Picking out one of the crystals that contain phosphorus by its volume per atom

We're looking among 10 crystals that contain phosphorus for one with a volume per atom of 18.671 Å³, to within 0.500 Å³. We work through them one by one, using r2SCAN in the unnamed plane-wave code. We start from the mean atomic mass of each candidate, which is already known:

```
candidate,structure,mean atomic mass (u)
Au2SiP2,Cmcm,97
CaFe2P2,I4/mmm,43
RbPH2O4,Fdd2,23
AlIn2AsP2,P3m1,66
SrCd2AsP,P4mm,84
AlInAsP,P3m1,62
AlGa7P6N2,R3m,46
In5Sb2P3,R3m,91
MoP2,C2/m,53
Ga5AsP3N,R3m,53
```

Looking at earlier results for crystals that contain phosphorus, we see that a higher mean atomic mass usually comes with a larger volume per atom. That tells us where to look. We begin with In5Sb2P3 and get a volume per atom of 29.358 Å³. Too high. Next is AlGa7P6N2, whose mean atomic mass is lower at 46 u, and it gives 17.845 Å³. This is too low. A crystal with a higher mean atomic mass is next. This is Ga5AsP3N, with a mean atomic mass of 53 u. It gives 18.910 Å³. That matches the target of 18.671 Å³ within the tolerance, so this crystal is the one we wanted.